**Finding the biaxial strain in the (001) plane that gives Al2GaInAs3P (Pm) a chosen mean nearest-neighbour distance**

We want the biaxial strain in the (001) plane that brings the mean nearest-neighbour distance of Al2GaInAs3P (Pm) to 2.476 Å, to within 0.001 Å. Calculations with PBE in CP2K 2026.2 are used to find it. The workflow can run calculations only at 0, +0.5, +1 and +1.5 %.

The first run, at +1.5 %, gives 2.480 Å.
The current value is too high. Since stretching a crystal usually moves its atoms apart, the next setting has to lie on the side that corrects this, which is +0.5 %. It gives 2.472 Å.
A linear estimate based on the last two runs points to about +1.00 %. At +1 %, the closest setting available, we obtain 2.476 Å.
That is close enough to 2.476 Å to fall within the tolerance, and the search stops after three runs.